# Pressure as a control parameter for the minimum optical phonon frequency of NaLiNb2O6 (R3)

We want to find the pressure at which NaLiNb2O6 (R3) has a minimum optical phonon frequency of 128.4 cm⁻¹, to within 0.5 cm⁻¹. The calculations are done with PBEsol in VASP. Keep in mind that calculations are possible at 0, 2, 4 and 8 GPa and at no other settings.

We start at 0 GPa and obtain 125.8 cm⁻¹. The first run used a setting at one end of the available range, and its result came out too low. Only settings on one side are left to try, so the next run uses 2 GPa. It gives 128.1 cm⁻¹. The target is reached within the tolerance after two runs, and the search is complete.